Pressure needed to reach a target lattice parameter c in WMoO4 (Cm)

At which pressure does the lattice parameter c of WMoO4 (Cm) reach 4.893 Å, within 0.001 Å? This is answered here by calculations with PBE+D3(BJ) in VASP. The data set covers the settings 0, 1.5, 3 and 4.5 GPa and no others.

At 1.5 GPa, the starting point, the result is 4.884 Å.

The value so far is too low. Since pressure usually shortens the lattice parameters, the next setting to try is 0 GPa, which gives 4.892 Å. This meets the target within the tolerance, and the search stops after two runs.